At which pressure does the minimum direct gap of BeSO4 (I-4) come to 9.019 eV, within 0.050 eV? I tried to answer this with HSE06@PBE calculations in GPAW. All structures were first relaxed with PBE, and the calculations start from those. I could only run the calculations at 0, 2, 4, 6 and 8 GPa, so the answer has to come from those settings.

I began with 4 GPa, which gives 9.586 eV.

Since the value is too high and one run cannot show the direction, I added a run at 0 GPa. It gives 9.012 eV. This is within the tolerance, so the search is over.